We screened 13 films with (10-10) faces for a surface energy of 1.9 J/m², within 0.1 J/m², by calculating one candidate at a time with PBEsol in Quantum ESPRESSO 7.5.

The following table lists the candidates together with their mean nearest-neighbour distance, taken from earlier calculations.

| candidate | crystal structure | film | mean nearest-neighbour distance (Å) |
|---|---|---|---|
| HgS(10-10) | wurtzite | 14.4 Å | 2.50 |
| Ba2TiNbS6(10-10) | P-3m1 | 11.7 Å | 2.55 |
| CuScO2(10-10) | R-3m | 5.5 Å | 1.82 |
| Zr2HfS6(10-10) | P-3m1 | 8.1 Å | 2.44 |
| Nb2C(10-10) | CdI2 type | 5.4 Å | 2.12 |
| TaN(10-10) | P-62m | 16.4 Å | 2.07 |
| CaAgP(10-10) | P-62m | 6.0 Å | 2.65 |
| CdTe(10-10) | wurtzite | 15.8 Å | 2.78 |
| ZnSe(10-10) | wurtzite | 3.5 Å | 2.37 |
| Ni2Ge(10-10) | P6_3/mmc | 10.3 Å | 2.35 |
| Al5GaN6(10-10) | P31m | 9.4 Å | 1.85 |
| TiPdGe(10-10) | P-62m | 18.9 Å | 2.54 |
| BaCl2(10-10) | P-62m | 20.8 Å | 3.07 |

Candidates were chosen according to earlier findings for films with (10-10) faces, in which a larger mean nearest-neighbour distance mostly accompanied a lower surface energy.

We began with Al5GaN6(10-10), which gave 2.4 J/m².

This result was too high, so a crystal with a larger mean nearest-neighbour distance was taken next: TaN(10-10), with 2.07 Å, gave 3.0 J/m².

The result for TaN(10-10) moved away from the target, contrary to the rule of thumb, so the mean nearest-neighbour distance did not determine the outcome alone. The search continued. Since the value exceeded the target, the next candidate was chosen with a larger mean nearest-neighbour distance. The calculation for Zr2HfS6(10-10) (2.44 Å) yielded 0.3 J/m².

Drawing a straight line through the last two results gave an estimated mean nearest-neighbour distance of about 2.22 Å. The closest remaining candidate was Nb2C(10-10), with 2.12 Å, which gave 3.3 J/m².

A linear estimate based on the last two results gave a mean nearest-neighbour distance of about 2.27 Å. The candidate Ni2Ge(10-10), with 2.35 Å, was closest and resulted in 1.9 J/m².

This crystal was therefore identified as the one sought, and the search ended after five runs.